The aim was to find the pressure at which the change in volume per atom of AuSbSeS (R3m) reached -7.71 %, within 0.40 %. Calculations with PBEsol in VASP were used. Runs were possible only at 1, 2, 3 and 4 GPa.

The search started at 1 GPa, which gave -2.69 %.

Since the opening run sat at the edge of the available settings and came out too high, only one direction was left to search. 2 GPa followed and returned -5.22 %.

From a straight line through the last two points, the target lay at about 3.0 GPa. A run at the nearest available setting, 3 GPa, returned -7.64 %.

This was within the tolerance, and the search for -7.71 % ended after three runs.